Calculations with EAM in LAMMPS 22 Jul 2025 are used to find the biaxial strain in the (001) plane at which Ag3Pt (Cu3Au type) has a density of 13.45 g/cm³, to within 0.01 g/cm³. No settings other than 0, +0.75, +1.5 and +2.25 % were considered in the runs.

The search is started at 0 %, which gives 13.52 g/cm³.

The result is too high, and stretching a crystal usually lowers its density. The next setting is therefore +0.75 %, for which 13.46 g/cm³ is obtained.

With this, the tolerance is satisfied. In total, two runs were made.